Target: mean nearest-neighbour distance of Cd (hcp) equal to 3.03 Å ± 0.01 Å, varying the share of Cd replaced by Mg. Method: PBEsol, run in VASP. Only the settings 0, 16.7, 66.7, 83.3 and 100 % can be computed.

The search begins at 83.3 %, where the value obtained is 3.10 Å. The value is above the target. To find which way the setting must move, a second run is made at 100 %, which gives 3.16 Å. The linear estimate based on the last two runs is 64 %. At 66.7 %, the nearest setting available, the result is 3.03 Å. The deviation from 3.03 Å is within the tolerance. The search is complete after three runs.

The table gives every run in order of execution.

```
share replaced (%)  mean nearest-neighbour distance (Å)
83.3                                               3.10
100                                                3.16
66.7                                               3.03
```